Among 17 crystals of 5 elements, one with a formation energy of -0.9990 eV/atom to within 0.1000 eV/atom is sought. Candidates are calculated one after another, using PBE in SIESTA. For each candidate, the volume per atom from earlier calculations is given in the following table.

| candidate | volume per atom (Å³) |
|---|---|
| LaYTaNbO8 (C2) | 13.39 |
| Zn4AsPH2O10 (P1) | 11.42 |
| NaCaSiHO4 (P2_1) | 11.92 |
| Cu2As2TeSe2S3 (Cm) | 26.15 |
| KNaTaNbO6 (Pmmm) | 12.85 |
| ZrHfCo4Si2Ge2 (Amm2) | 14.19 |
| SrCaZrHfO6 (F-43m) | 14.21 |
| Hf2Ti3SiCN3 (Imm2) | 13.00 |
| Li4Cd2GeSnS8 (Pm) | 22.88 |
| BaCaHfTiO6 (F-43m) | 13.39 |
| ZrHfCo4Si3Ge (Amm2) | 13.87 |
| Bi2Sb2PClO4 (Cm) | 19.08 |
| Zn3HgTeSe2S (Pm) | 26.30 |
| Al3Ga2InPN5 (Cm) | 13.54 |
| ZnCdHg4Te4S2 (P3m1) | 32.89 |
| SrLi2TaNbSe7 (Cmmm) | 23.69 |
| Na2LiC3N3O3 (Cm) | 13.55 |

Within crystals of 5 elements, earlier results associate a larger volume per atom mostly with a higher formation energy, which guides the choice. Zn4AsPH2O10 is calculated first. Its formation energy is -1.5617 eV/atom. With the value too low, the next choice is SrCaZrHfO6, whose volume per atom of 14.21 Å³ is larger. The calculation gives -3.3435 eV/atom. Contrary to expectation from the volume per atom, the result for SrCaZrHfO6 is further from the target. The search proceeds with the remaining candidates. As the result lies below the target, Zn3HgTeSe2S is chosen next for its larger volume per atom of 26.30 Å³. It yields -0.4915 eV/atom. The last two results, taken on a straight line, reach the target at a volume per atom of approximately 24.15 Å³. The candidate closest to this value is SrLi2TaNbSe7 (23.69 Å³), for which the result is -0.9450 eV/atom. With this result the target of -0.9990 eV/atom is met within the tolerance, and the search among the crystals ends here.